The search is for a crystal among 9 single layers whose effective hole mass is 1.265 mₑ, within 0.050 mₑ. Candidates are calculated one at a time with PBE+D3(BJ) in GPAW 26.7.0. The table below lists the band gap of each candidate, taken from calculations made earlier.

| candidate | band gap (eV) |
|---|---|
| Zr2Hf2Se3S5 | 0.6 |
| GeSn3Se4S4 | 0.6 |
| GaSe | 2.1 |
| CaClF | 3.4 |
| Pt3SnS8 | 1.3 |
| ZrGeTe4 | 0.6 |
| SbI3 | 2.2 |
| ZrHfTiS6 | 0.7 |
| Sc2BiSbTe2Se4 | 1.3 |

Earlier results for single layers show that those with a larger band gap mostly have a larger effective hole mass. This relation guides the choice among the candidates.

The first candidate is CaClF, whose effective hole mass comes out as 1.524 mₑ. Since the value is too high, SbI3 is chosen next for its smaller band gap of 2.2 eV. It yields 1.267 mₑ. The value matches 1.265 mₑ within the tolerance, so this is the crystal sought.